Searching among crystals that contain gallium for a crystal with a chosen effective electron mass

This workflow searches 12 crystals that contain gallium for one whose effective electron mass equals 0.27 mₑ to within 0.01 mₑ, calculating candidates one after another with PBE in CP2K 2026.2. As a starting point, the workflow draws on earlier calculations of the minimum direct gap, listed here for every candidate.

```
candidate    structure  minimum direct gap (eV)
Al2GaInO6        P-3m1                      2.6
Al4GaN5           C2/m                      3.6
AlGa2As2P         Imm2                      1.0
GaCuPCl     I2_12_12_1                      0.9
Al4GaAs5          Imm2                      1.4
AlGa3In2P6          Cm                      1.0
ZnGa4CdO8        F-43m                      1.8
Al2GaSb3         I-4m2                      0.6
GaInBN3           P3m1                      0.7
AlGa3P4          P-43m                      1.7
MgGa2Se2S2          C2                      2.0
Al2GaN3         P6_3mc                      3.1
```

Earlier results for crystals that contain gallium indicate that a larger minimum direct gap mostly goes with a larger effective electron mass, and the workflow uses this to choose among the candidates.

Beginning with GaCuPCl, the workflow obtains an effective electron mass of 0.17 mₑ. This is too low, so the next candidate should have a larger minimum direct gap. The choice is ZnGa4CdO8, whose minimum direct gap is 1.8 eV, and it gives 0.20 mₑ. Since the result lies below the target, a crystal with a larger minimum direct gap is taken next: Al2GaInO6, at 2.6 eV, which gives 0.28 mₑ. The result matches the target of 0.27 mₑ within the tolerance, so the search stops with this crystal.